The runs below seek the biaxial strain in the (0001) plane at which GaInP2 (P3m1) has a volume per atom of 21.964 Å³, within 0.100 Å³. All of them were carried out with PBEsol in VASP. Runs can be carried out at -4.5, -3, -1.5 and 0 % and at no other settings.

Starting at 0 %, the value obtained is 22.689 Å³. The result up to here was too high. Given that stretching a crystal usually gives it more volume, the appropriate next setting was -1.5 %, and it gave 22.170 Å³. The previous step was in the right direction but too small. A run further on, at -3 %, returns 21.661 Å³. No available setting gives a result within the tolerance of the target. The two neighbouring settings -3 % and -1.5 % bracket 21.964 Å³, and the closer of them, -1.5 %, gives 22.170 Å³. A straight line between their results would reach the target at about -2.1 %.